### Finding the biaxial strain in the (001) plane at which Ni4Si3Ge (Pm) reaches a target mean nearest-neighbour distance

For Ni4Si3Ge (Pm), which biaxial strain in the (001) plane brings the mean nearest-neighbour distance to 2.2999 Å, within 0.0006 Å? We calculate it with PET-OMat-S, using UPET. Any run has to use one of -2.25, -1.5, -0.75 and 0 %. Settings in between are not available.

At 0 % the result is 2.3043 Å.
So far the result is too high. The physics helps here: stretching a crystal usually moves its atoms apart. Following that, we run -1.5 % and obtain 2.2959 Å.
Fit a straight line to the last two results and the target lands at roughly -0.79 %. At -0.75 %, the nearest setting, we get 2.3002 Å.
That is inside the tolerance. No further runs are needed.